# Finding the biaxial strain in its plane that gives WTeSe (single layer) a chosen band gap

At what biaxial strain in its plane does the band gap of WTeSe (single layer) reach 1.07 eV, within 0.01 eV? We answer this with calculations using PBE in VASP 6.6.1. Only the following settings are available for runs: 0, +0.75, +1.5 and +2.25 %.

Starting at +0.75 %, we find 1.22 eV. The first value lies above the target. To learn which way to move, we add a run at 0 %, giving 1.30 eV. Drawing a straight line through the last two results, we expect the target near +2.16 %. We run at +2.25 %, the closest setting available, and obtain 1.07 eV. The value falls within the tolerance, so no further runs are needed. In all, the search took three runs.

The table below lists every run described above, in the order in which it was carried out.

| strain (%) | band gap (eV) |
|---|---|
| 0.75 | 1.22 |
| 0 | 1.30 |
| 2.25 | 1.07 |